Question: which of 9 crystals that contain gallium has a volume per atom of 13.4 Å³, within 0.6 Å³? The volume per atom is calculated one candidate at a time with MACE-MPA-0 in MACE 0.3.16. Each candidate's mean atomic mass is known in advance, as follows:

| candidate | mean atomic mass (u) |
|---|---|
| Ga2O3 (C2/m) | 37.5 |
| Sc2GaIn3Cu6O12 (P-31m) | 44.9 |
| GaInSe2 (I222) | 85.6 |
| ScAlGaInN4 (P2/m) | 39.1 |
| ScAl3Ga2B2N8 (Cm) | 24.9 |
| AlGa2P3 (Cmc2_1) | 43.2 |
| SrGa2Se4 (Cccm) | 77.6 |
| TaGaP (P-62m) | 93.9 |
| GaIn5AsN5 (Cm) | 65.7 |

For crystals that contain gallium, earlier results link mean atomic mass and volume per atom: where the mean atomic mass is higher, the volume per atom is mostly larger as well. This sets the order of the search. Run 1, ScAl3Ga2B2N8: 9.9 Å³. The result is too low. Moving to a higher mean atomic mass, Ga2O3 at 37.5 u gives 10.9 Å³. Linear estimate: target near mean atomic mass 69.0 u. GaIn5AsN5, at 65.7 u, is closest among those left and gives 17.1 Å³. Drawing a straight line through the last two results gives about 48.9 u for the mean atomic mass. Of those left, Sc2GaIn3Cu6O12 (44.9 u) is nearest: 13.5 Å³. That is within the tolerance around the target of 13.4 Å³, so this crystal is the answer. The search took four runs.